Here the question is which of 14 crystals of space group Immm has a formation energy of −2.944 eV/atom, within 0.090 eV/atom. To answer it, I calculate the formation energy with PBEsol in VASP 6.6.1, one crystal at a time.

Earlier calculations give the mean nearest-neighbour distance of each candidate, listed in the table below.

| candidate | mean nearest-neighbour distance (Å) |
|---|---|
| Ag2Au3 | 2.854 |
| NaLiCu2Se2 | 2.399 |
| ZrVB4 | 1.976 |
| Zr3Hf2N5 | 2.243 |
| Zr2HfSe6 | 2.741 |
| ZnPb2TeSe2 | 2.868 |
| Sr2MnO3 | 2.119 |
| Al2Ni | 2.527 |
| Hf2Nb3CN4 | 2.202 |
| SnPb2S3 | 2.902 |
| Na9SbP2 | 3.011 |
| TaNb3Al4O16 | 1.940 |
| Ta3Mo2C5 | 2.194 |
| MgZnCd2F8 | 2.040 |

Earlier results on crystals of space group Immm link a larger mean nearest-neighbour distance to a higher formation energy in most cases, and I rely on that when picking candidates.

My first calculation is for ZnPb2TeSe2, and it gives −0.364 eV/atom. Too high, so the next candidate should have a smaller mean nearest-neighbour distance. I pick TaNb3Al4O16, with 1.940 Å, which gives −2.911 eV/atom. This candidate is the one I wanted, found after two runs.